Using Quantum ESPRESSO and PBEsol, the volume per atom of 14 crystals that contain aluminium is calculated candidate by candidate until one reaches 9.29 Å³ within 0.30 Å³. The mean atomic mass of each candidate is already known and listed below.

\begin{tabular}{lrr}
\hline
candidate & structure & mean atomic mass (u) \\
\hline
Zr4Al2CN & P-3m1 & 55.61 \\
LaSc6AlN8 & C2/m & 34.23 \\
AlB3SbN3 & Cm & 27.90 \\
NbAl6W & P4/mmm & 54.83 \\
Al3NO3 & R-3m & 20.42 \\
AlPt & WC type & 111.03 \\
AlBAs2 & P3m1 & 46.91 \\
Y2ScAlO6 & P-6m2 & 34.57 \\
YAlO3 & R-3c & 32.78 \\
Al6Ni2CuPt3 & Cmmm & 77.34 \\
Al2GaInN4 & R3m & 36.82 \\
GaAlAs2 & I-42d & 61.64 \\
Al2Ga4P3N3 & P3m1 & 38.98 \\
CsAlF4 & P4/mmm & 39.31 \\
\hline
\end{tabular}

Earlier results for crystals that contain aluminium show that those with a higher mean atomic mass mostly have a larger volume per atom. This guides the choice of the next candidate.

1. A first calculation on YAlO3 returns 10.07 Å³.
2. To bring the value down, AlB3SbN3 is calculated (mean atomic mass 27.90 u, lower): 12.32 Å³.
3. Here the rule of thumb fails: AlB3SbN3 lies further from the target, so more than mean atomic mass matters. The search proceeds. To bring the result down, the search picks a crystal with a lower mean atomic mass: Al3NO3 (20.42 u). It gives 9.11 Å³.

Here we have found the crystal in question, and no further run is needed.